Which of 10 films that contain magnesium has a band gap of 2.9 eV, within 0.1 eV? The band gap is calculated for one candidate at a time. The calculations use PBEsol in GPAW.

We start from known values. Earlier calculations give the mean nearest-neighbour distance of all candidates, listed here.

<table>
<tr><th>candidate</th><th>crystal structure</th><th>film</th><th>mean nearest-neighbour distance (Å)</th></tr>
<tr><td>Mg2ZnO3(001)</td><td>I4/mmm</td><td>6.3 Å</td><td>2.094</td></tr>
<tr><td>Mg3Se2S(11-20)</td><td>P3m1</td><td>8.3 Å</td><td>2.456</td></tr>
<tr><td>MgZnSe2(10-10)</td><td>P6_3mc</td><td>10.6 Å</td><td>2.429</td></tr>
<tr><td>Mg3Sc(111)</td><td>–</td><td>8 Å, Mg at the surface</td><td>3.134</td></tr>
<tr><td>Mg2Si(110)</td><td>antifluorite</td><td>4.5 Å</td><td>2.678</td></tr>
<tr><td>MgCuSn(110)</td><td>half-Heusler</td><td>4.4 Å</td><td>2.600</td></tr>
<tr><td>Li2Mg3Au(10-10)</td><td>P-3m1</td><td>8.0 Å</td><td>2.767</td></tr>
<tr><td>MgScPt2(111)</td><td>–</td><td>8 Å, Pt at the surface</td><td>2.735</td></tr>
<tr><td>Mg5Zn3Sn2O10(11-20)</td><td>–</td><td>8 Å, Sn at the surface</td><td>1.952</td></tr>
<tr><td>LiMgPdSn(110)</td><td>F-43m</td><td>6.8 Å</td><td>2.706</td></tr>
</table>

Among films that contain magnesium, a larger mean nearest-neighbour distance mostly goes with a smaller band gap. Earlier results show this. We use it to pick the next candidate.

First comes Mg3Sc(111). Its result is 0.0 eV. That is too low. So the next crystal should have a smaller mean nearest-neighbour distance. The choice is Mg3Se2S(11-20), with a mean nearest-neighbour distance of 2.456 Å. It gives 2.9 eV. The value lies within the tolerance. The crystal we wanted has been found.